# A search for a given density among crystals of three elements

Task: among 13 crystals of three elements, find one with a density of 7.289 g/cm³, within 0.300 g/cm³. Each candidate is calculated separately with PBE in CP2K.

The mean atomic mass of each candidate is already known and is listed below:

```
candidate,mean atomic mass (u)
Hf3TiS8 (I-42m),69.98
NiPtSi4 (R-3m),61.02
LaZnNi (P-62m),87.66
TaNbAg2 (P4/mmm),122.40
Co2NiSi6 (Immm),38.34
CsCu2Br3 (Cmcm),83.29
CeRu2Si2 (I4/mmm),79.69
CrWP4 (Cm),59.96
NbWO5 (I4mm),50.96
Si4GePb (P3m1),65.36
Re2MoO9 (Cmmm),51.03
Co2PdPt (C2/m),104.84
K2ICl (P4/mmm),60.14
```

For crystals of three elements, the mean atomic mass and the density mostly rise together in earlier results, with a higher mean atomic mass going with a higher density. The choice below follows this.

The first candidate is Re2MoO9, with a density of 5.702 g/cm³. With the value below the target, NiPtSi4 is chosen for its higher mean atomic mass of 61.02 u. It yields 6.752 g/cm³. The last two results, joined by a straight line, point to a mean atomic mass of about 66.13 u. Of those left, Si4GePb with 65.36 u is nearest. It yields 4.492 g/cm³. The result for Si4GePb moved away from the target, against the rule of thumb, so mean atomic mass is not all that counts. The search goes on. Since the result is too low, we pick a crystal with a higher mean atomic mass, namely LaZnNi (87.66 u), and get 7.132 g/cm³. The search among the candidates therefore ends with this crystal, whose result lies within the tolerance.